Crystals of space group I-4m2 with a given formation energy

The formation energy of 11 crystals of space group I-4m2 is calculated one by one with SCAN in VASP until one comes to -2.76 eV/atom within 0.10 eV/atom.

The table lists the volume per atom of every candidate, taken from earlier calculations.

```json
[
  {"candidate": "KInF4", "volume per atom (Å³)": 16.4},
  {"candidate": "GaPb", "volume per atom (Å³)": 25.2},
  {"candidate": "Si5Sn", "volume per atom (Å³)": 22.2},
  {"candidate": "ZrTiO4", "volume per atom (Å³)": 12.9},
  {"candidate": "Si4Ge5Sn", "volume per atom (Å³)": 22.6},
  {"candidate": "KGaF4", "volume per atom (Å³)": 15.3},
  {"candidate": "Al3Sb2As", "volume per atom (Å³)": 27.1},
  {"candidate": "In5As2N3", "volume per atom (Å³)": 20.0},
  {"candidate": "Al2BAsP2", "volume per atom (Å³)": 18.0},
  {"candidate": "KAlF4", "volume per atom (Å³)": 14.9},
  {"candidate": "SiGe", "volume per atom (Å³)": 16.6}
]
```

In earlier results for crystals of space group I-4m2, those whose volume per atom is larger mostly have a higher formation energy. The selection follows this rule, restricted to crystals of space group I-4m2.

The first candidate is GaPb, with a formation energy of 0.18 eV/atom.

The next candidate, SiGe, has a smaller volume per atom of 16.6 Å³ and gives 0.42 eV/atom.

The result for SiGe moved away from the target, against the rule of thumb, so the volume per atom is not all that counts. The search continues. The next candidate, ZrTiO4, has a smaller volume per atom of 12.9 Å³ and gives -3.57 eV/atom.

A linear estimate through the last two points gives a volume per atom of about 13.7 Å³, so KAlF4, at 14.9 Å³, is next. It yields -3.54 eV/atom.

Below target, so a larger volume per atom is needed. KInF4, at 16.4 Å³, gives -2.73 eV/atom.

The value lies within the tolerance, so this crystal is the answer to the search.